### Which of the crystals of space group R3m that contain silicon meets a set elastic constant C33

We search 11 crystals of space group R3m that contain silicon for one with an elastic constant C33 of 296.7 GPa, within 10.0 GPa, computing candidates one by one with PET-OMat-S in UPET. Earlier calculations give the mean nearest-neighbour distance of each candidate, listed below.

```json
[
  {"candidate": "Li2MgSiGe2", "mean nearest-neighbour distance (Å)": 2.5554},
  {"candidate": "ZnSiAsP", "mean nearest-neighbour distance (Å)": 2.3525},
  {"candidate": "V2CoIrSi8", "mean nearest-neighbour distance (Å)": 2.3904},
  {"candidate": "TiSi4C5", "mean nearest-neighbour distance (Å)": 1.9070},
  {"candidate": "VAlSiC", "mean nearest-neighbour distance (Å)": 2.1671},
  {"candidate": "ZrNbSiC", "mean nearest-neighbour distance (Å)": 2.3660},
  {"candidate": "TaNbSiC", "mean nearest-neighbour distance (Å)": 2.3259},
  {"candidate": "Si4GeC5", "mean nearest-neighbour distance (Å)": 1.9014},
  {"candidate": "Si7Ge4C3", "mean nearest-neighbour distance (Å)": 2.1092},
  {"candidate": "TaWSiC", "mean nearest-neighbour distance (Å)": 2.2787},
  {"candidate": "Ta5V2SiC6", "mean nearest-neighbour distance (Å)": 2.2026}
]
```

For crystals of space group R3m that contain silicon, earlier results mostly pair a larger mean nearest-neighbour distance with a lower elastic constant C33. Candidates are picked with this in mind.

For ZrNbSiC, the first candidate, the result is 224.6 GPa. Since the result falls short, the next pick has a smaller mean nearest-neighbour distance: TaWSiC at 2.2787 Å, yielding 292.2 GPa. This crystal is the one sought, so the search ends after two runs.